Adjusting share of Al replaced by In to reach a chosen Debye temperature in Al2GaAsP2 (Cm)

Goal: a Debye temperature of 300.38 K (tolerance 7.00 K) for Al2GaAsP2 (Cm), by adjusting the share of Al replaced by In. Method: PBEsol in the unnamed code. The available settings are limited to 0, 25, 50, 75 and 100 %, and I have no runs at any other value.

Starting point: 50 %, result 356.48 K.

The value is above the target. To find the direction, I tried 75 %, which gave 327.64 K.

From a straight line through the last two runs I expected the target near 99 %. The run at 100 %, the nearest setting, gave 302.69 K.

The result lies within the tolerance of the target, so no further runs are needed.